The question was at which biaxial strain in the (001) plane the maximum zone-centre phonon frequency without LO shift of ZnSnAs2 (I-42d) would reach 238.3 cm⁻¹, within 0.5 cm⁻¹, and we answered it with PBEsol calculations in the unnamed code. Only the settings -1, -0.5, 0, +0.5 and +1 % are admissible for the calculations.

We started at -0.5 % and got 241.3 cm⁻¹. The value was above the target, but a single point did not show the direction, so we tried 0 % next and got 238.6 cm⁻¹. So we had hit the target within the tolerance and stopped.